Search for a chosen transverse speed of sound among crystals of space group I2_12_12_1

Which of 14 crystals of space group I2_12_12_1 has a transverse speed of sound of 3.366 km/s, within 0.060 km/s? The transverse speed of sound is calculated for one candidate at a time, with PET-OMAD-S in UPET 0.3.1.

The mean atomic mass of each candidate is already known. It is listed below.

| candidate | mean atomic mass (u) |
|---|---|
| ZnPbAsP | 94.62 |
| CdSiAsP | 61.60 |
| ZrTaV4 | 79.32 |
| AlGaSbAs | 73.35 |
| SiGeSnN4 | 39.35 |
| SiGePbN4 | 51.99 |
| AlGaBiAs | 95.15 |
| GeSeS | 61.22 |
| ZnSiSbAs | 72.54 |
| MgSiSbAs | 62.27 |
| MgSiAsP | 39.57 |
| ZnSiAsP | 49.84 |
| AlGaAsP | 50.65 |
| MgGeSbAs | 73.40 |

In crystals of space group I2_12_12_1, the mean atomic mass and the transverse speed of sound mostly move in opposite directions, as earlier results show. Those with a higher mean atomic mass thus tend to have a lower transverse speed of sound. This guided the search.

The search starts with MgSiSbAs. The result is 2.320 km/s. The result is below the target. So the next candidate has a lower mean atomic mass: SiGeSnN4, at 39.35 u. It gives 3.714 km/s. A linear estimate from the last two results gives a mean atomic mass of about 45.07 u. The closest remaining crystal is ZnSiAsP, at 49.84 u. Its result is 3.372 km/s. With 3.372 km/s, ZnSiAsP meets the target. The search ends here.